The question here is at which biaxial strain in the (11-20) plane the band gap of LaAlO3 (R-3c) reaches 3.34 eV, within 0.02 eV. Calculations with PBEsol in Quantum ESPRESSO are used to answer it. Prior to the calculations reported here, each structure was relaxed with LDA. Only the settings 0, +1, +2 and +3 % were available for the runs.

With 0 % as the first setting, the result is 3.92 eV.
A value that is too high at an end of the range leaves just one direction to go. So the search moves to +1 %. This run gives 3.50 eV.
The last step went the right way but not far enough, so the next run is at +2 %, further on. It gives 3.37 eV.
Although the last step moved toward the target, it fell short, and +3 % is tried next, giving 3.28 eV.
No setting reaches the target. The neighbouring settings +2 % and +3 % give results on either side of 3.34 eV, but neither lies within the tolerance. The closer of the two is +2 %, with 3.37 eV. A straight line between the two results reaches the target at about +2.3 %.